## A search among crystals that contain lead for a given band gap

A search was undertaken among 17 crystals that contain lead for a band gap of 1.756 eV, within 0.100 eV. Candidates are treated individually, with GFN1-xTB in tblite 0.8.0. The candidates and their volumes per atom, as known from earlier calculations, are summarised below.

```
candidate    structure  volume per atom (Å³)
Ge11Pb            P3m1                  25.6
Si9Ge2PbC12       P3m1                  11.8
Si2PbN4            R3m                  10.8
Si12SnPbC2         R3m                  20.2
Si5PbC6           P31m                  12.1
Mo6PbSe4S4         P-1                  21.0
Ge4PbC3           P3m1                  16.9
Si6PbC7            R3m                  12.0
Si3Ge2PbC6        P31m                  12.4
Si3Ge3PbC         P3m1                  21.6
Si3PbC4           Pmm2                  12.4
Si3PbC4             Cm                  12.5
Ge9Pb             Imm2                  25.7
Si3PbC4           Amm2                  12.5
Si3GePbC5          R3m                  12.5
Si2PbN4         P2_1/m                  13.7
Ge4PbC5            R3m                  13.3
```

The choice among the candidates draws on earlier results for crystals that contain lead, in which those with a larger volume per atom mostly have a smaller band gap. The first candidate is Si3Ge2PbC6, whose band gap comes out as 2.229 eV. Because the result is too high, a candidate with a larger volume per atom followed, namely Si2PbN4 (P2_1/m) with 13.7 Å³. The calculated value is 0.987 eV. Since the value falls short of the target, the next candidate was chosen with a smaller volume per atom. This is Si3PbC4 (Cm), at 12.5 Å³, and the result was 2.533 eV. The last two results, taken on a straight line, point to a volume per atom of approximately 13.1 Å³. This is best matched among the remaining crystals by Ge4PbC5, with 13.3 Å³. The result was 1.804 eV. This crystal is therefore the one sought, and the search is concluded after four runs.